## Which biaxial strain in its plane brings HfSn2Se6 (single layer) to the wanted ionisation energy

The question was at which biaxial strain in its plane the ionisation energy of HfSn2Se6 (single layer) reaches 5.95 eV, within 0.01 eV. I answered it with PBEsol calculations in GPAW. Only -0.75, 0, +0.75 and +1.5 % are available as settings for these runs.

I started at 0 %, which gave 5.82 eV. Too low, but with only one run I couldn't tell which way to move. A second run at +1.5 % gave 5.94 eV. That was close enough, so the search ended after two runs.